Searching crystals of space group P-4m2 for a target maximum zone-centre phonon frequency without LO shift

The question here is which of 12 crystals of space group P-4m2 has a maximum zone-centre phonon frequency without LO shift of 148.1 cm⁻¹, within 20.0 cm⁻¹. The maximum zone-centre phonon frequency without LO shift is calculated with PBEsol in VASP, one candidate at a time.

Earlier calculations give the volume per atom for every candidate, as shown in the following table.

| candidate | volume per atom (Å³) |
|---|---|
| ScZnAlC2 | 13.2 |
| Zn2SeS | 20.8 |
| CaZnO2 | 13.0 |
| NbSiC2 | 12.2 |
| Zn4Te3Se | 26.5 |
| HfSnN2F2 | 11.8 |
| LiIn3As2Se2 | 27.0 |
| NbInO4 | 11.2 |
| BSbN2 | 10.3 |
| AlGa2In3As6 | 25.4 |
| CsKCdSe2 | 34.4 |
| ZrTiPd2Sn2 | 20.1 |

Among crystals of space group P-4m2, a larger volume per atom has mostly gone with a lower maximum zone-centre phonon frequency without LO shift in earlier results. We use this to pick the next candidate. For the first candidate, ScZnAlC2, the maximum zone-centre phonon frequency without LO shift comes out as 562.1 cm⁻¹. The result lies above the target, so the search moves to a larger volume per atom. LiIn3As2Se2, at 27.0 Å³, gives 353.0 cm⁻¹. The value is too high, which points to a larger volume per atom. The next choice, CsKCdSe2 at 34.4 Å³, yields 144.0 cm⁻¹. So this is the crystal that was looked for, and no further candidates need to be checked.